At which strain along [001] under uniaxial stress does the volume per atom of GaIn5P6 (P-4m2) come to 24.331 Å³, within 0.010 Å³? This is answered by PBEsol calculations carried out in Quantum ESPRESSO. Calculations can be carried out only at -1, 0, +1 and +2 %.

At +2 %, a value of 24.547 Å³ is obtained. It is known that stretching a crystal usually gives it more volume. With the current value too high, +1 % was therefore chosen next, and 24.470 Å³ was obtained. Linear estimation from the last two runs gives about -0.8 %. The run is made at -1 %, the closest available, with the result 24.328 Å³. Since the target is reached within the tolerance, the search is complete.